Goal of this search: a density of 5.394 g/cm³ for Cr2Se3 (R-3), with a tolerance of 0.009 g/cm³. The setting varied is biaxial strain in the (0001) plane. Calculations use SevenNet-l3i5 in SevenNet 0.13.0. The choice of settings is fixed. Calculations can be done at -1.2, 0, +1.2 and +2.4 %, and at no other values.

We start at 0 %. The result is 5.506 g/cm³. Our value is too high. Because stretching a crystal usually lowers its density, the search moves toward +1.2 %. That run gives 5.446 g/cm³.

Draw a straight line through the last two results. It hits the target at about +2.2 %. We run the nearest setting, +2.4 %, and get 5.390 g/cm³. Close enough. The target of 5.394 g/cm³ is reached, and the search ends after three runs.